For Pt4Ru (I4/mmm), the density should come to 18.84 g/cm³, within 0.01 g/cm³. Calculations with SevenNet-0 in SevenNet 0.13.0 determine the biaxial strain in the (001) plane needed. Calculations are available only at the following settings: -1.5, -0.75, 0, +0.75 and +1.5 %.

The search begins at 0 %, with a result of 18.97 g/cm³.

So far the result is too high. It is known that stretching a crystal usually lowers its density. The search therefore continues with +1.5 % and obtains 18.84 g/cm³.

The result is close enough to the target of 18.84 g/cm³, and the search stops here.